Here, PET-OMAD-S calculations in UPET locate the strain along [100] under uniaxial stress that gives TaW (Cmmm) a transverse strain of −0.543 % to within 0.100 %. Runs are possible at -3, -1.5, +1.5 and +3 % only.

The first run, at −3 %, gives 1.116 %. The current value is too high. It is known that a crystal that is stretched in one direction usually shrinks across it. This points the search to −1.5 %, and the run there gives 0.565 %.

By a linear estimate from the last two runs, the target lies at about +1.5 %. At the nearest setting, +1.5 %, the result is −0.544 %. This meets the target of −0.543 % within the tolerance, so no further run follows.